Biaxial strain in the (0001) plane as a control on the volume per atom of MoSe2 (P6_3/mmc)

Using PBE+D3(BJ) in GPAW, we look for the biaxial strain in the (0001) plane that brings the volume per atom of MoSe2 (P6_3/mmc) to 19.4 Å³, allowing a tolerance of 0.1 Å³. It should be kept in mind that the calculations were restricted to -2, -1, 0, +1 and +2 %.

We begin at 0 %, where the calculation yields 19.7 Å³.

The current value is too high, and the physics offers a clear guide here: stretching a crystal usually gives it more volume. Following this, the search turns to -1 %, where the value is 19.4 Å³.

The value falls within the tolerance, and the search stops here, having used two runs.